The target is a density of 1.907 g/cm³ for TiO2 (P6_3/mmc), with a tolerance of 0.008 g/cm³. The setting varied is pressure. Each run is a MACE-MPA-0 calculation in MACE. Calculations can be run at 0, 2, 4, 6 and 8 GPa and at no other settings.

At 0 GPa, the first result is 1.776 g/cm³. The value so far is too low. It is known that pressure raises the density. The next setting is therefore 4 GPa. It gives 1.869 g/cm³. The last two points, joined by a straight line, meet the target at about 5.6 GPa. The closest setting on offer is 6 GPa. There the value is 1.907 g/cm³. This lies close enough to the target of 1.907 g/cm³. The search stops after three runs.